Matching a required formation energy within crystals that contain zirconium

A formation energy of −2.912 eV/atom, to within 0.100 eV/atom, is sought among 12 crystals that contain zirconium. One candidate at a time is calculated with LDA in CP2K. The mean nearest-neighbour distance of each candidate is known from earlier calculations and is listed in the following table.

```json
[
  {"candidate": "ZrSn3S8", "structure": "R-3m", "mean nearest-neighbour distance (Å)": 2.5485},
  {"candidate": "ZrTe2", "structure": "P6_3/mmc", "mean nearest-neighbour distance (Å)": 2.8822},
  {"candidate": "ZrSe2", "structure": "Pa-3", "mean nearest-neighbour distance (Å)": 2.6740},
  {"candidate": "ZrTe2", "structure": "CdI2 type", "mean nearest-neighbour distance (Å)": 2.8644},
  {"candidate": "ZrSn3Se8", "structure": "R-3m", "mean nearest-neighbour distance (Å)": 2.6806},
  {"candidate": "ZrSiO4", "structure": "P2", "mean nearest-neighbour distance (Å)": 1.7004},
  {"candidate": "Zr10AlGaSn6", "structure": "P-31m", "mean nearest-neighbour distance (Å)": 2.8212},
  {"candidate": "ZrTiS4", "structure": "P-3m1", "mean nearest-neighbour distance (Å)": 2.4599},
  {"candidate": "Zr2PbO3", "structure": "P-6m2", "mean nearest-neighbour distance (Å)": 2.3040},
  {"candidate": "Zr4SeC2S", "structure": "P-6m2", "mean nearest-neighbour distance (Å)": 2.3955},
  {"candidate": "ZrPbTe3", "structure": "R3m", "mean nearest-neighbour distance (Å)": 2.8946},
  {"candidate": "ZrTi2VSi4", "structure": "Pmm2", "mean nearest-neighbour distance (Å)": 2.5338}
]
```

In earlier results for crystals that contain zirconium, the mean nearest-neighbour distance and the formation energy mostly rise together: a larger mean nearest-neighbour distance is accompanied by a higher formation energy. The choice of candidates follows this trend.

The search is begun with ZrPbTe3, for which −0.645 eV/atom is obtained. The value exceeds the target. Next, Zr4SeC2S is chosen for its smaller mean nearest-neighbour distance (2.3955 Å), and −1.476 eV/atom is obtained. Since the result is too high, a smaller mean nearest-neighbour distance is required. The candidate ZrSiO4 (1.7004 Å) gives −3.204 eV/atom. The value falls short of the target. Next, Zr2PbO3 is chosen for its larger mean nearest-neighbour distance (2.3040 Å), and −2.441 eV/atom is obtained. On the basis of the results obtained and the rule by which the search was guided, the wanted crystal is expected to have a mean nearest-neighbour distance between 1.7004 Å and 2.3040 Å. No untried candidate falls within this range, and the search is therefore closed without a match. The closest result, −3.204 eV/atom, was obtained for ZrSiO4.